The task was to identify which of 14 crystals that contain lithium has a minimum direct gap of 3.2 eV within 0.1 eV. The minimum direct gap was computed successively for individual candidates with LDA in VASP 6.6.1. The candidates and their previously known mean atomic mass are as follows.

```
candidate	structure	mean atomic mass (u)
LiNbO3	R3c	29.57
SrLiSb	Pnma	72.11
LiCl	I4/mmm	21.20
Li2TaNbO6	R-3	38.37
LiAsI4	C2/m	98.24
Li2TiMoO6	R-3	25.37
Li2NbBiO6	R3	41.18
NaLiTaVO6	R3	35.78
Li5AgCl6	C2/m	29.61
KLi2BN2	I4/mmm	15.30
LiAgCl2	I4_1/amd	46.43
Li2P2C	I4/mmm	17.57
LiBO2	P3m1	12.44
LiGaO2	R-3m	27.17
```

For crystals that contain lithium, earlier results indicate that the minimum direct gap is mostly smaller where the mean atomic mass is higher. The search made use of this relation.

The calculation for LiCl, taken first, gives 5.8 eV. To lower the result, we selected a crystal with a higher mean atomic mass: SrLiSb, at 72.11 u. Its calculation yields 0.5 eV. Fitting a straight line to the last two points, the target corresponds to a mean atomic mass near 46.17 u. LiAgCl2, at 46.43 u, is the nearest candidate left and yields 3.2 eV. This crystal thus satisfies the target of 3.2 eV within the tolerance and is the one sought.